Goal: among 12 crystals of space group P-4m2, find one with an elastic constant C13 of 42.4 GPa, within 4.0 GPa. Elastic constant C13 is calculated one candidate at a time with r2SCAN in the unnamed plane-wave code. For each candidate, volume per atom is already known from earlier calculations:

| candidate | volume per atom (Å³) |
|---|---|
| TaSiC2 | 12.342 |
| Al3CuP2Te2 | 23.730 |
| GaInAsP | 24.180 |
| In2AsN | 21.154 |
| Ga3AlAs4 | 22.784 |
| La2O3 | 18.697 |
| TaW7 | 16.358 |
| Al3CuP2Se2 | 21.061 |
| Si3Ge | 20.723 |
| MgCdSe2 | 27.524 |
| AlGa3Sb4 | 28.991 |
| InBP2 | 17.862 |

For crystals of space group P-4m2, a larger volume per atom has mostly gone with a lower elastic constant C13 in earlier results. That trend steers the selection.

1. Starting with GaInAsP, the elastic constant C13 comes out as 52.2 GPa.
2. This is too high, so a crystal with a larger volume per atom comes next: MgCdSe2, whose volume per atom is 27.524 Å³. It gives 44.1 GPa.

That matches the target of 42.4 GPa, so this crystal is the answer. Search closed after two runs.